Screening crystals that contain germanium for a target elastic constant C13

The aim is to find which of 15 crystals that contain germanium has an elastic constant C13 of 47.9 GPa, within 2.0 GPa. The elastic constant C13 is calculated with PET-OMAD-S in UPET, one candidate at a time. Earlier calculations provide the volume per atom for every candidate. These values are collected in the following table.

| candidate | structure | volume per atom (Å³) |
|---|---|---|
| GeSn4C | P3m1 | 25.680 |
| CuGeP2 | I-42d | 18.331 |
| HfGeSnC | R3m | 19.183 |
| SiGe5 | I-4m2 | 22.233 |
| SiGe9 | R3m | 22.464 |
| ZrSi4Ge5 | I-4m2 | 22.463 |
| CdGeAs2 | I-42d | 25.019 |
| SiGe2 | I4_1/amd | 21.694 |
| Si3Ge | P3m1 | 20.590 |
| NaGe2 | CdI2 type | 23.402 |
| Cu2HgGeTe4 | I-42m | 28.182 |
| SrPdGe3 | I4mm | 20.192 |
| Cd2SiGeP4 | I-4 | 21.513 |
| GeS | R3m | 19.494 |
| Si2Ge3Sn3 | P3m1 | 26.173 |

Among crystals that contain germanium, a larger volume per atom has mostly gone together with a lower elastic constant C13 in earlier results, and the search uses this as a guide.

The first candidate is ZrSi4Ge5, and its elastic constant C13 comes out as 61.6 GPa. The value is above the target. The next candidate therefore has a larger volume per atom: CdGeAs2, at 25.019 Å³, gives 46.7 GPa. The result falls within the tolerance, so this crystal is the one sought, found after two runs.